Searching crystals of space group I-42d for a chosen effective electron mass

We look for a crystal among 10 crystals of space group I-42d with an effective electron mass of 0.089 mₑ, to within 0.010 mₑ. Each candidate is calculated separately, using HSE06 in VASP 6.6.1. Earlier calculations have already provided the band gap of these candidates. They are listed here.

| candidate | band gap (eV) |
|---|---|
| ZnSiAs2 | 1.8 |
| SnS2 | 3.1 |
| InAgS2 | 1.5 |
| CdSiP2 | 2.0 |
| GaAgTe2 | 1.2 |
| MgSiP2 | 2.0 |
| SiO2 | 7.6 |
| Ga2SiSe | 1.8 |
| Ga2GeS | 1.5 |
| ZnPbP2 | 0.6 |

For crystals of space group I-42d, earlier results suggest that the effective electron mass is mostly larger when the band gap is larger. The choice of candidates follows this trend.

First up is InAgS2, with a result of 0.164 mₑ.

That is too high, so the next candidate has a smaller band gap: ZnPbP2, with 0.6 eV. It gives 0.044 mₑ.

From a straight line through the last two points, the target should lie near a band gap of 0.9 eV. Among the remaining candidates, GaAgTe2 (1.2 eV) is closest, and it yields 0.095 mₑ.

That settles it after three runs: this crystal is the one we were looking for.